Calculations at the PBEsol level in the unnamed code are used here to find at which biaxial strain in the (001) plane the volume per atom of TiTaV2O8 (Cm) equals 11.985 Å³, within 0.020 Å³. The available settings are -3, -2, -1 and 0 %, and runs at settings in between are not possible.

Starting at -3 %, the calculation gives 11.582 Å³. At present the value is too low. Physics tells us that stretching a crystal usually gives it more volume, so -2 % comes next. Its result is 11.702 Å³. Following a linear estimate from the last two results, the target lies near +0.4 %, so the next run is at 0 %. It gives 11.975 Å³. With this result inside the tolerance, no further runs are needed.